The strain along [110] under uniaxial stress at which the transverse strain of GeO2 (rutile) attains 0.110 %, within 0.020 %, was located by means of r2SCAN+D3(BJ) calculations in the unnamed code. Runs are available at -2, -1, +1 and +2 % and at no other settings.

The search started at +2 %, where the value obtained was -0.196 %. The next setting, -1 %, was selected on physical grounds: the value so far was too low, and a crystal that is stretched in one direction usually shrinks across it. This run gave 0.117 %.

This meets the target: at -1 %, the value is 0.117 %, reached after two runs. By interpolation, the precise value of 0.110 % corresponds to about -0.93 %.